We look for a crystal with a formation energy of -0.424 eV/atom, give or take 0.050 eV/atom, among 9 crystals of space group Imm2. The calculations use PBE in CP2K 2026.2 and are done for one candidate at a time. Earlier calculations give the volume per atom of each candidate, listed in the table below.

\begin{tabular}{lr}
\hline
candidate & volume per atom (Å³) \\
\hline
ZrHfNb2MoN5 & 11.13 \\
SrRu2PbO6 & 12.73 \\
SiGe9 & 23.63 \\
Ta3AsP2 & 16.41 \\
ZrHfTi2Pb4O12 & 14.16 \\
Ba2Si3 & 30.71 \\
Ta3N5 & 11.48 \\
Al2GaP3 & 20.93 \\
Al4GaIn2Sb7 & 32.00 \\
\hline
\end{tabular}

Earlier calculations on crystals of space group Imm2 show that the formation energy mostly increases with the volume per atom. This rule, which we apply only to crystals of space group Imm2, guides the choice.

A calculation for SiGe9 comes first and yields 0.007 eV/atom. Too high. We therefore choose Ta3AsP2, whose volume per atom is smaller (16.41 Å³), and find -0.836 eV/atom. From a straight line through the last two results we estimate a volume per atom of 19.94 Å³. The nearest candidate left is Al2GaP3, with 20.93 Å³, giving -0.593 eV/atom. Let us take stock. The rule behind the search, applied to the results we have, says the wanted crystal should have a volume per atom from 20.93 Å³ to 23.63 Å³. Checking the untried candidates shows that none has a value there. The search therefore finishes without a match, and the closest result is still Al2GaP3's, at -0.593 eV/atom.